This section looks for the biaxial strain in the (0001) plane at which the minimum direct gap of ZrTiMn2O6 (R3) comes to 1.222 eV (to within 0.008 eV). The calculations use revPBE in GPAW 26.7.0. The crystal structures had been relaxed beforehand with another method, LDA. The choice of settings is limited to -1.5, -0.75, 0, +0.75 and +1.5 %, and no further values can be calculated.

At -1.5 %, the starting point, the result is 1.178 eV. With the first run already at an end of the range and its value too low, there was just one direction left to go. Moving that way to 0 % gave 1.263 eV. From the last two runs, a linear estimate places the target near -0.72 %. The run at -0.75 %, the nearest available, yields 1.222 eV. The result falls within the tolerance, so no further runs are needed. In all, three runs were made.